Problem: at which share of Hf replaced by Ti does the lattice parameter a of HfO2 (P4_2/nmc) reach 3.3717 Å, within 0.0100 Å? Calculations with PBEsol in GPAW 26.7.0 answer this. The calculations are restricted to the settings 0, 25, 50, 75 and 100 %.

Starting at 75 % gives 3.4243 Å. Since the value exceeds the target and one run gives no direction, the next run is at 100 %. The result is 3.3680 Å. The deviation from the target 3.3717 Å is within the tolerance. The search ends here. Interpolation places exactly 3.3717 Å at roughly 98.4 %.